## Finding the biaxial strain in the (001) plane that gives GaIn3Sb3P (Pmm2) a chosen mean nearest-neighbour distance

Using MACE-MPA-0 in MACE, we look for the biaxial strain in the (001) plane that brings the mean nearest-neighbour distance of GaIn3Sb3P (Pmm2) to 2.711 Å, within 0.001 Å. Keep in mind that the settings are fixed in advance. Only 0, +0.75, +1.5 and +2.25 % can be used.

We start at +2.25 %. This gives 2.723 Å.

To correct a value that is too high, we use the fact that stretching a crystal usually moves its atoms apart. This leads to +0.75 %, and the run gives 2.711 Å. With this result close enough to 2.711 Å, the search ends after two runs.